Runs with PBE in CP2K are made on 10 crystals that contain sulfur, one candidate at a time, to find one with a band gap of 1.643 eV to within 0.060 eV. The geometries used here come from an earlier relaxation with r2SCAN.

Each candidate's mean atomic mass is already on hand and is given in the table below.

| candidate | structure | mean atomic mass (u) |
|---|---|---|
| WSnSeS3 | Ima2 | 79.6 |
| Cd4SnTe2S3 | I4mm | 92.0 |
| Mg3Zn5S8 | Pm | 41.0 |
| Pb2SeS | C2/m | 131.4 |
| Mg3Pb3Se4S2 | P4mm | 89.5 |
| Re3MoTe4S4 | R3m | 107.8 |
| RuS2 | Pnnm | 55.1 |
| Zr3TiS2O6 | Pm | 40.1 |
| PtSnSeS3 | Ima2 | 81.5 |
| TaNbS5 | P1 | 62.0 |

Previous results suggest that, for crystals that contain sulfur, the band gap is mostly smaller where the mean atomic mass is higher. Candidates are picked with this in mind.

We begin with WSnSeS3. Its band gap is calculated as 0.000 eV.

Below target, hence a candidate with a lower mean atomic mass: Zr3TiS2O6, with 40.1 u, giving 1.619 eV.

This crystal is the one sought, and the search ends.